At what share of N replaced by C does the maximum gap near the Fermi level of Sc3In2N5 (C2/m) reach 1.00 eV, within 0.07 eV? Calculations with PBE in SIESTA answer this. Before these calculations, each structure was relaxed with PBEsol. Only 0, 6.67, 10 and 20 % are open to calculation.

The first setting tried is 6.67 %. It yields 1.21 eV. The value is too high. One run cannot tell the direction. We try 10 % next and get 1.14 eV. A straight line through the last two results points to 16.7 %. The nearest setting we can use is 20 %. It gives 0.81 eV. No setting meets the target of 1.00 eV. The neighbouring settings 10 % and 20 % bracket it, but neither result is within the tolerance. The closer one is 10 %, with 1.14 eV. A straight line between the two results reaches 1.00 eV at about 14.2 %.